## Finding a suitable band gap among crystals of space group P-4m2

We have 11 crystals of space group P-4m2 and want one whose band gap is 1.38 eV, give or take 0.07 eV. The band gap is calculated with FLEUR at the LDA (VWN) level, one crystal at a time. Note for beginners: the structures were not relaxed with the same method. That step was done beforehand with PBEsol. Before we start, here is the mean atomic mass of each candidate, which is known in advance.

```
candidate	mean atomic mass (u)
LuNbO4	55.3
Al2SbP	51.7
FeCo2Ni4Pd	64.4
Ni2AsBr	68.1
Zr3HfO8	48.3
CdPbTe2	143.7
Zn2SO	44.7
HgCdTe2	142.1
GaAlP2	39.7
MgCdO2	42.2
ScNbO4	33.6
```

Earlier results for crystals of space group P-4m2 show that those with a higher mean atomic mass mostly have a smaller band gap. We use this to guide our choice. The search starts with CdPbTe2, for which we obtain 0.42 eV. That is too low, so we pick a crystal with a lower mean atomic mass: Ni2AsBr, whose mean atomic mass is 68.1 u. It gives 0.00 eV. This time the rule of thumb fails: Ni2AsBr is further from the target than before. So mean atomic mass is not all that counts, and we keep going. We are below the target, so we go to ScNbO4, whose mean atomic mass is lower at 33.6 u. This gives 1.82 eV. A linear estimate from the last two results suggests a mean atomic mass of about 41.9 u. Among those left, MgCdO2 is nearest at 42.2 u. Its result is 0.98 eV. Using a linear estimate from the last two results, the target should lie at a mean atomic mass of about 38.1 u. The nearest candidate left is GaAlP2, at 39.7 u, which gives 1.43 eV. This lies within the tolerance, so we have found our crystal after five runs.